A target effective hole mass among crystals that contain cadmium

Here the search runs over 10 crystals that contain cadmium. The aim is an effective hole mass of 0.64 mₑ, within 0.02 mₑ, and each candidate is calculated separately with GLLB-SC in GPAW. A word on the structures: they were relaxed with r2SCAN before the calculations reported here.

Previous calculations provide the band gap for all candidates. They are shown in the table that follows.

| candidate | structure | band gap (eV) |
|---|---|---|
| Mg2ZnCdSe2S2 | Cm | 1.557 |
| ZnCd5S6 | Cm | 2.405 |
| Cd5SeS4 | Cm | 2.001 |
| Mg2Cd3Hg3Te8 | P222 | 1.113 |
| Cd4TeSe2S | P3m1 | 0.590 |
| Cd6Te4SeS | P3 | 1.043 |
| Zn2CdSe3 | P3m1 | 1.651 |
| ZnCd3SeS3 | Pm | 2.304 |
| ZnCd2Te2Se | Imm2 | 1.201 |
| MgZnCd2Hg2Te6 | C2 | 1.004 |

Within crystals that contain cadmium, earlier results show a larger band gap mostly paired with a larger effective hole mass, and this is what guides the choice here. The search starts with Mg2ZnCdSe2S2. Its effective hole mass is 0.67 mₑ. To bring the value down, we move to a smaller band gap and take Mg2Cd3Hg3Te8, at 1.113 eV. The calculation gives 0.19 mₑ. The result lies below the target. We therefore turn to a crystal with a larger band gap, namely ZnCd2Te2Se (1.201 eV), and obtain 0.20 mₑ. The search therefore finishes without finding the crystal it was meant to find. From the values obtained and the rule behind the choice of candidates, one expects that crystal to have a band gap in the range from 1.201 eV to 1.557 eV. The candidates still untried all lie outside this range. The closest value seen so far is 0.67 mₑ, obtained for Mg2ZnCdSe2S2.